We want to know at which biaxial strain in the (010) plane the density of Ir2RuWO8 (Cmmm) reaches 9.989 g/cm³, within 0.020 g/cm³. We answer this with PBE calculations in VASP. Runs are available at -1, -0.5, 0, +0.5 and +1 % and at no other settings.

At -1 %, the starting point, the calculation yields 10.060 g/cm³. The value obtained so far is too high. Since stretching a crystal usually lowers its density, the next run uses 0 %, which gives 9.907 g/cm³.

From the last two results, a linear estimate places the target at roughly -0.54 %. The run at -0.5 %, the nearest available setting, yields 9.983 g/cm³. The result is close enough to the target of 9.989 g/cm³, and no further runs are needed.